There are 17 point defects in crystals that contain gallium to choose from, and the target is a substitution energy of 2.94 eV, within 0.20 eV. Each candidate gets its own PBE calculation in Quantum ESPRESSO.

Previous calculations supply the change in volume per atom for all of the candidates, collected here.

```
candidate,crystal structure,defect,change in volume (%)
GaAlN2,R3m,"P-doped, cell of 28 atoms",4.785
GaN,wurtzite,"As-doped, cell of 36 atoms",4.442
AlGaIn2N4,I-4,"Zn-doped, cell of 32 atoms",0.434
LaGaO3,R-3c,"Si-doped, cell of 30 atoms",-0.038
AlGaPN,R3m,"Ge-doped, cell of 28 atoms",1.022
Ga3InN4,P-43m,"Zn-doped, cell of 32 atoms",-1.783
Al5GaAs3P3,Cm,"Se-doped, cell of 24 atoms",0.252
GaAgSe2,I-42d,"Zn-doped, cell of 32 atoms",0.337
GaInO3,R-3,"Sn-doped, cell of 40 atoms",2.665
GaP,zinc blende,"As-doped, cell of 32 atoms",0.791
Sc2GaIn3N6,P4mm,"Cd-doped, cell of 48 atoms",0.752
GaInN2,R3m,"C-doped, cell of 28 atoms",0.621
GaIn2P3,P3m1,"Pb-doped, cell of 24 atoms",2.286
Ga2PN,P-4m2,"O-doped, cell of 32 atoms",0.792
Zn2Al3GaO8,R-3m,"Mg-doped, cell of 28 atoms",-0.101
GaInP2,P-4m2,"Sn-doped, cell of 32 atoms",0.989
Ga4PN3,P-43m,"Si-doped, cell of 32 atoms",3.794
```

Among point defects in crystals that contain gallium, a larger change in volume per atom has mostly gone together with a higher substitution energy in earlier results, and that pattern guides the search.

To begin, Ge-doped AlGaPN is calculated. Its substitution energy is 1.30 eV. Since the value is below the target, Sn-doped GaInO3 follows, its change in volume per atom of 2.665 % being larger. It returns 1.22 eV. That result for Sn-doped GaInO3 does not fit the rule of thumb, showing that more than change in volume per atom is at play. More candidates remain to be tried. To bring the value up, a crystal with a larger change in volume per atom is chosen: As-doped GaN, at 4.442 %. It gives 2.85 eV. This crystal fits, and the search ends here.